At which pressure does the change in volume per atom of AlBN2 (P3m1) come to −0.9 %, within 0.1 %? This is determined with rev-vdW-DF2 in VASP 6.6.1. No settings other than 2, 4, 6 and 8 GPa were considered in the runs.

At 4 GPa, the first run yields −1.8 %. This is too low, and the direction of the required change is not known from one run, so a second run is made at 8 GPa. It gives −3.4 %. A straight line through the last two runs reaches the target at about 1.7 GPa. The nearest available setting, 2 GPa, gives −0.9 %. The target is thus met within the tolerance after three runs.